A formation energy of -0.3744 eV/atom, within 0.0400 eV/atom, is the target of this search among 8 crystals of space group P1 that contain arsenic. For each candidate, the formation energy is obtained from a separate MACE-MPA-0 calculation in MACE. Earlier calculations provide the volume per atom for each candidate. These values are collected below.

```
candidate       volume per atom (Å³)
MgGeSbAs                       28.79
Al2Ga4As3P3                    22.24
Bi6Sb2AsPCl2O8                 20.37
GaIn5As4N2                     23.11
Si2As3PO14                     10.90
Al3Ga2InAs6                    24.42
Ga2In4As3P3                    26.04
GaInAsP                        25.08
```

Among crystals of space group P1 that contain arsenic, earlier results show that the formation energy is mostly higher where the volume per atom is larger. The candidates are chosen with this in mind.

The search starts with Bi6Sb2AsPCl2O8, which gives -1.0494 eV/atom. This result is below the target, so a crystal with a larger volume per atom is taken next: Ga2In4As3P3, whose volume per atom is 26.04 Å³. It gives -0.2773 eV/atom. A linear estimate from the last two results places the target near a volume per atom of 25.33 Å³. The closest remaining candidate is GaInAsP, at 25.08 Å³, which yields -0.3035 eV/atom. The last result exceeds the target. A candidate with a smaller volume per atom is therefore calculated: Al3Ga2InAs6 (24.42 Å³), which yields -0.3898 eV/atom. The search ends here, since this crystal reaches the target of -0.3744 eV/atom within the tolerance after four runs.